## Finding the share of Ge replaced by C that gives a target volume per atom for Ge (diamond)

Target: volume per atom of Ge (diamond) equal to 16.522 Å³ within 0.900 Å³, varying share of Ge replaced by C. Method MACE-MPA-0, code MACE. The setting can only take the values 0, 25, 50, 75 and 100 %.

Starting at 50 % gives 12.360 Å³. Below the target, and one run cannot tell which way to move. At 100 %: 5.725 Å³. A straight line through the last two runs hits the target at about 19 %. The nearest available setting is 25 %, which gives 16.694 Å³. That meets the target: 25 % gives 16.694 Å³, after three runs.

Each run mentioned above is listed below, in the order it was performed.

```
share replaced (%),volume per atom (Å³)
50,12.360
100,5.725
25,16.694
```